**CoAgMo6 (Pm-3): finding the biaxial strain in the (001) plane that gives the wanted volume per atom**

Here we look for a biaxial strain in the (001) plane that brings the volume per atom of CoAgMo6 (Pm-3) to 14.806 Å³. The tolerance is 0.020 Å³. The runs use PBEsol in the unnamed code. Keep the available settings in mind. They are -0.8, 0, +0.8 and +1.6 %, and nothing in between.

The first run, at +0.8 %, gives 14.980 Å³. With the value too high, we look to what we know: stretching a crystal usually gives it more volume. This points to 0 %, which gives 14.814 Å³. Good, that is within the tolerance. No more runs are needed.